Calculations with GLLB-SC in GPAW, done one candidate at a time, were used to find which of 9 crystals that contain titanium has an effective hole mass of 1.53 mₑ, within 0.05 mₑ. The input structures are PBE+D3(BJ)-relaxed. Each candidate already has a calculated band gap from earlier work. These are the values:

| candidate | band gap (eV) |
|---|---|
| TiSn2SeS5 (P3m1) | 0.5 |
| Hf2TiSe3S3 (P3m1) | 0.5 |
| Zr2TiSe3S3 (R3) | 0.6 |
| TiSnSe2S2 (P3m1) | 0.5 |
| ZrHf2TiS8 (P2/m) | 1.0 |
| TiBr2F2 (Cmmm) | 1.7 |
| ZrTiSn2S8 (P2) | 0.9 |
| Ti2CO2 (I-4m2) | 1.9 |
| TiSnS4 (P3m1) | 1.0 |

In crystals that contain titanium, the band gap and effective hole mass have mostly moved together in earlier results: a larger band gap, a larger effective hole mass. That is used to pick the next candidate.

ZrHf2TiS8 first: 0.64 mₑ.

Since the value is too low, a larger band gap is needed. TiBr2F2, with 1.7 eV, gives 1.19 mₑ.

Too low, so next a crystal with a larger band gap: Ti2CO2 (1.9 eV), which gives 2.51 mₑ.

Result after three runs: no hit. Based on the values so far and the search rule, the crystal being sought should have a band gap between 1.7 eV and 1.9 eV, but none of the untried candidates falls in that range. Closest was TiBr2F2 at 1.19 mₑ.